Data on crystals that contain tin: selection by minimum direct gap

Which of 12 crystals that contain tin has a minimum direct gap of 1.503 eV, within 0.070 eV? The minimum direct gap is calculated for one candidate at a time, with PBEsol+D3 in GPAW. Prior to these calculations, all structures were relaxed with r2SCAN+D3(BJ).

For all candidates, the mean atomic mass is known beforehand. The values are listed below.

| candidate | structure | mean atomic mass (u) |
|---|---|---|
| MgSnO2 | P4mm | 43.75 |
| SnPbI6 | R3 | 135.91 |
| ZnSnO2 | P4mm | 54.02 |
| GeSn2Se6 | C2/m | 87.10 |
| SnH9C3I | P2_1/m | 20.77 |
| SnSe2 | Ibam | 92.22 |
| Sn3Se5S | Cm | 87.01 |
| GeSn2Se6 | P-31m | 87.10 |
| ZnSnO2 | P2_1/m | 54.02 |
| SnPbAs2 | R3m | 118.94 |
| SnO | Pmn2_1 | 67.35 |
| AlSnTe3 | P-31m | 105.70 |

The choice was guided by earlier results for crystals that contain tin, in which the minimum direct gap is mostly smaller where the mean atomic mass is higher.

1. For the first candidate, SnH9C3I, a value of 3.890 eV is found.
2. The last value lies above the target. Moving to a higher mean atomic mass, SnSe2 (92.22 u) is calculated, and 1.476 eV is obtained.

The target 1.503 eV is thereby met, so this crystal was taken as the one looked for.